At which biaxial strain in the (100) plane does the volume per atom of BaFe2P2 (I4/mmm) come to 17.563 Å³, within 0.040 Å³? We answer this with PET-OMat-S calculations in UPET. Calculations can be run at -3, -2, -1 and 0 % and at no other settings.

The first result, at 0 %, is 18.091 Å³. The value so far is too high. Since stretching a crystal usually gives it more volume, the next run used -2 %, which gave 17.574 Å³. That lies within tolerance of the target of 17.563 Å³. The search ends after two runs.